Calculations with PBEsol in ABINIT 10.8.3 locate the strain along [100] under uniaxial stress that brings the transverse strain of ZrS2 (Pca2_1) to 0.513 %, within 0.050 %. The computed data cover only the settings -1.5, -0.75, +0.75 and +1.5 %.

Initially, at +1.5 %, the value is −0.531 %.

With the current value too low, the search moves to −0.75 %, because a crystal that is stretched in one direction usually shrinks across it. This setting gives 0.271 %.

By a straight line through the two latest runs, the target lies at about −1.43 %, so −1.5 % is next, giving 0.547 %.

This meets the target within the tolerance and concludes the search.